The task is to find the share of As replaced by N at which the formation energy of In4SbAs3 (Pmm2) reaches 0.242 eV/atom, within 0.009 eV/atom, using PBE calculations in GPAW. The available settings were limited to 0, 33.3, 66.7 and 100 %.

At 66.7 %, the first run yields 0.221 eV/atom. This is too low, and one run does not show which way to go, so a second run is made at 33.3 %. It gives 0.009 eV/atom. That step was in the wrong direction. On the other side, at 100 %, the result is 0.244 eV/atom. Here the target of 0.242 eV/atom is met within the tolerance, after three runs in total. Interpolation between the runs puts the setting for exactly 0.242 eV/atom at about 97.1 %.